Task: which of 14 crystals that contain lead has a band gap of 2.332 eV, within 0.100 eV? We calculate the band gap with AM05 in VASP, one candidate at a time. The crystal structures were relaxed beforehand with another method, r2SCAN. The mean atomic mass of each candidate is already known. It is listed below.

| candidate | mean atomic mass (u) |
|---|---|
| Zr2SnPb3O9 (Cm) | 71.12 |
| CsPbCl3 (cubic perovskite) | 89.29 |
| Pb4TeSO10 (Cm) | 71.78 |
| ZnPbTe2 (R-3m) | 131.94 |
| ZrNb2Pb3O9 (Cmmm) | 69.51 |
| CaZr2PbO6 (P4/mmm) | 52.57 |
| Ti2SnPb3O9 (Cm) | 65.34 |
| GaPbBiTe4 (I-4m2) | 142.33 |
| TaPb2BiO6 (P4/mmm) | 90.03 |
| NbPb2BiO6 (Amm2) | 81.23 |
| Zr2TiPb3O9 (Amm2) | 66.39 |
| GePbCO (P3m1) | 76.96 |
| HgPb2H6 (I4/mmm) | 69.00 |
| Pb3Se2S (Immm) | 135.27 |

This rule holds for crystals that contain lead in earlier results: if the mean atomic mass is higher, the band gap is mostly smaller. It guides the search.

First we calculate CsPbCl3. Its band gap is 2.046 eV.

This is too low. So we pick a crystal with a lower mean atomic mass: GePbCO, with 76.96 u. It gives 0.000 eV.

Against the rule of thumb, GePbCO moves us away from the target. The mean atomic mass is clearly not all that counts. The search continues. A lower mean atomic mass should raise the result. Candidate CaZr2PbO6 (52.57 u) gives 2.876 eV.

The linear estimate for the mean atomic mass is about 57.18 u. No crystal left matches it exactly. Ti2SnPb3O9 comes closest with 65.34 u and gives 2.327 eV.

The search ends here, after four runs. This is the crystal we looked for.